The task was to find which of 11 crystals that contain indium has a density of 8.78 g/cm³, within 0.20 g/cm³. The density was calculated for one candidate at a time with PBEsol in VASP.

The table below gives the known mean atomic mass for every candidate.

```json
[
  {"candidate": "Sc4InN5", "structure": "I4/m", "mean atomic mass (u)": 36.5},
  {"candidate": "Ga2InSbAs2", "structure": "I-4m2", "mean atomic mass (u)": 87.6},
  {"candidate": "InRePb2O6", "structure": "Fm-3m", "mean atomic mass (u)": 81.1},
  {"candidate": "Sc3Ga4InN8", "structure": "P1", "mean atomic mass (u)": 40.0},
  {"candidate": "Ti3In", "structure": "Imm2", "mean atomic mass (u)": 64.6},
  {"candidate": "InBiSe", "structure": "P3m1", "mean atomic mass (u)": 134.3},
  {"candidate": "AlGaIn2P4", "structure": "Pmm2", "mean atomic mass (u)": 56.3},
  {"candidate": "LuTa2InO8", "structure": "P2", "mean atomic mass (u)": 65.0},
  {"candidate": "AlInB2Sb4", "structure": "P-4m2", "mean atomic mass (u)": 81.3},
  {"candidate": "GaIn2Se3", "structure": "P-3m1", "mean atomic mass (u)": 89.4},
  {"candidate": "InCoAu", "structure": "P6_3/mmc", "mean atomic mass (u)": 123.6}
]
```

The choice was guided by earlier results for crystals that contain indium, among which a higher mean atomic mass mostly went with a higher density.

The search started with InCoAu, which gave 13.10 g/cm³. With the result too high, the search moved to a lower mean atomic mass: InRePb2O6 (81.1 u), which gave 10.01 g/cm³. A linear estimate from the last two results placed the target near a mean atomic mass of 64.2 u. The closest remaining candidate, Ti3In at 64.6 u, returned 6.08 g/cm³. To bring the value up, a higher mean atomic mass was needed. LuTa2InO8, at 65.0 u, was calculated and returned 8.80 g/cm³. This crystal satisfied the criterion, and the search was closed.